Among 11 crystals of space group R-3m that contain silicon, we seek one whose mean nearest-neighbour distance is 2.512 Å, within 0.010 Å. Calculations with PET-OMat-S in UPET 0.3.1 check the candidates one at a time.

Here are the candidates with their mean atomic mass, which is already known.

```
candidate   mean atomic mass (u)
HfVSi2                     71.40
HfTaSi2                   103.90
CoNiMo2Si2                 60.95
Ni2PtSi4                   60.69
SiGe3                      61.49
InFe2Co4Si                 61.29
Ru6SiGe                    88.39
HfNbSi2                    81.89
Ta2NiRuSi2                 96.31
CoNi2RuSi8                 41.84
ZnSiN2                     30.37
```

Among crystals of space group R-3m that contain silicon, a higher mean atomic mass mostly goes with a larger mean nearest-neighbour distance, according to earlier results. The search uses this to pick the next candidate.

1. For ZnSiN2, the first candidate, the mean nearest-neighbour distance is 2.003 Å.
2. Too low. Ta2NiRuSi2 has a higher mean atomic mass, namely 96.31 u, so it comes next. It gives 2.508 Å.

This is the crystal the search was looking for.